The target was a band gap of 3.022 eV, within 0.200 eV, and the candidates were 14 crystals of three elements. I calculated them one at a time with PBE0 in VASP. I used structures that had been relaxed beforehand with r2SCAN. The table below gives the known mean atomic mass of each candidate.

| candidate | mean atomic mass (u) |
|---|---|
| YScO3 (R-3c) | 36.37 |
| AlAgTe2 (I-42d) | 97.51 |
| CaTiO3 (cubic perovskite) | 27.19 |
| Rb3Cr2Cl9 (P6_3/mmc) | 48.53 |
| Zr3HfO8 (C222) | 48.35 |
| Ta2NiO6 (P4_2/mnm) | 57.40 |
| Mg2ZnO3 (P6_3/mmc) | 27.00 |
| HfPdGe (half-Heusler) | 119.18 |
| Hf3SnO8 (P-43m) | 65.18 |
| AlInP2 (R3m) | 50.94 |
| ZrHfO4 (I-4m2) | 55.62 |
| AlAuS2 (P6_3/mmc) | 72.02 |
| Na4HgSb2 (R-3m) | 76.58 |
| CuBiO2 (Pma2) | 76.13 |

I relied on a trend seen in earlier results for crystals of three elements: a higher mean atomic mass mostly came with a smaller band gap.

My first pick was Na4HgSb2, with a result of 1.907 eV. Since the value was too low, I went for Ta2NiO6, with a lower mean atomic mass of 57.40 u. It came out at 5.026 eV. From a linear estimate based on the last two results, the target corresponded to a mean atomic mass of roughly 69.72 u. The closest remaining candidate was AlAuS2, at 72.02 u, which gave 3.152 eV. After three runs, AlAuS2 gave 3.152 eV, which was within tolerance.